Which thickness of a film with (100) faces gives NbW2Si6 (C2/m) a mean nearest-neighbour distance of 2.569 Å, within 0.005 Å, is the question here, and calculations with PET-MAD-S 1.6 in UPET settle it. Runs are available at 4, 8, 12 and 16 Å and at no other settings.

At 8 Å, the first calculation yields 2.537 Å. The first value is too low, but the way up is not yet clear. A run at 4 Å gives 2.459 Å. The result moves away from the target. We turn to the other side, at 16 Å, and obtain 2.569 Å. This is within the tolerance of the target value, so the search ends.